## Search over strain along [0001] under uniaxial stress for a given mean nearest-neighbour distance of ZrNi6Si6 (P6/mmm)

Using VASP with PBEsol, a series of runs is made to locate the strain along [0001] under uniaxial stress at which the mean nearest-neighbour distance of ZrNi6Si6 (P6/mmm) matches 2.392 Å to within 0.002 Å. Runs may be carried out at -0.75, 0, +0.75 and +1.5 %, and at no other settings.

Starting at 0 % yields 2.369 Å.

It is known that stretching a crystal usually moves its atoms apart. With the present value too low, the search therefore moves to +0.75 %, which returns 2.380 Å.

Fitting a straight line to the last two results puts the target at roughly +1.57 %. The closest setting that can be used is +1.5 %, and it gives 2.391 Å.

The result is within tolerance, which concludes the search.

All runs discussed in this section are collected in the table below, in chronological order.

```
strain (%)  mean nearest-neighbour distance (Å)
0                                         2.369
0.75                                      2.380
1.5                                       2.391
```